Using the unnamed code with LDA, we search for the shear strain ε_xy at which the energy above the undeformed crystal of Cu (fcc) equals 5.6 meV/atom within 0.3 meV/atom. Calculations can only be run at the following settings: +0.29, +0.57, +0.86, +1.14, +1.43, +1.71 and +2 %.

We start at +0.57 %, which gives 0.4 meV/atom. Our value is too low. It is known that the energy rises as the crystal is deformed further, so the search continues with +0.86 %. This gives 1.0 meV/atom. The direction was right but the step too short, so we continue to +1.14 %, which gives 1.8 meV/atom.

The last step went in the right direction but not far enough, so the next run is at +1.71 %. It gives 4.0 meV/atom. That moved the value the right way, though not far enough. Going further, to +2 %, gives 5.5 meV/atom. As this falls within the tolerance, we stop the search, having made five runs in total.

For reference, all of the runs are collected in the following table in the order they were made.

```
strain (%),energy above the undeformed crystal (meV/atom)
0.57,0.4
0.86,1.0
1.14,1.8
1.71,4.0
2,5.5
```